We want the biaxial strain in the (100) plane that brings the volume per atom of In3AsP2 (I-4m2) to 26.40 Å³, to within 0.06 Å³. Calculations with r2SCAN in the unnamed code are used to find it. In this workflow the setting can take the values -1.6, -0.8, 0, +0.8 and +1.6 % and nothing in between.

The search begins with a run at 0 %, which gives 26.64 Å³.

The current value is too high. Since stretching a crystal usually gives it more volume, the next setting has to lie on the side that corrects this, which is -0.8 %. It gives 26.36 Å³.

With that, the target is reached within the tolerance and the workflow stops.